# Which of the crystals of space group R-3m reaches a given transverse speed of sound

To find a crystal with a transverse speed of sound of 1.70 km/s, within 0.10 km/s, candidates from a set of 10 crystals of space group R-3m are calculated one by one. The calculations use SevenNet-0 in SevenNet 0.13.0.

The following table collects the mean nearest-neighbour distance of the candidates, as found in earlier calculations.

| candidate | mean nearest-neighbour distance (Å) |
|---|---|
| Sc6InN7 | 2.256 |
| Al4NiAgRu2 | 2.511 |
| NaN3 | 1.525 |
| Al4Ni2RhRu | 2.534 |
| MoB3 | 1.885 |
| NaScF4 | 2.153 |
| RbKSn2O3 | 2.363 |
| Pb7Se3S4 | 3.038 |
| Sc3AlN4 | 2.189 |
| FeNi2Pt | 2.540 |

Among crystals of space group R-3m, earlier results suggest that the transverse speed of sound mostly falls as the mean nearest-neighbour distance rises. The search uses this to choose the next candidate.

The first candidate is Al4NiAgRu2, and its transverse speed of sound comes out as 2.26 km/s.

The last result is too high, so a crystal with a larger mean nearest-neighbour distance is next: Al4Ni2RhRu, whose mean nearest-neighbour distance is 2.534 Å. It gives 2.33 km/s.

With Al4Ni2RhRu, the result went the wrong way. This shows that the mean nearest-neighbour distance is not the only factor, and the search continues from here. To bring the result down, the search picks a crystal with a larger mean nearest-neighbour distance: FeNi2Pt (2.540 Å). It gives 2.32 km/s.

Too high, so the next choice is Pb7Se3S4, whose mean nearest-neighbour distance is larger (3.038 Å). The result is 1.67 km/s.

It matches the target of 1.70 km/s, so the search ends here.